Which biaxial strain in the (100) plane gives Ti3TaNb4Ru8 (P4mm) the wanted mean nearest-neighbour distance

I looked for the biaxial strain in the (100) plane that brings the mean nearest-neighbour distance of Ti3TaNb4Ru8 (P4mm) to 2.696 Å, within 0.001 Å, using PET-OMat-S in UPET 0.3.1 and trying one setting after another. I should add that I can only run the calculations at -0.5, 0, +0.5 and +1 % and at nothing in between.

To begin with I tried 0 %, which gave 2.687 Å. Since the value was too low and stretching a crystal usually moves its atoms apart, the sensible next step was +1 %. It gave 2.696 Å. Since this lies within the tolerance, the search was complete after two runs.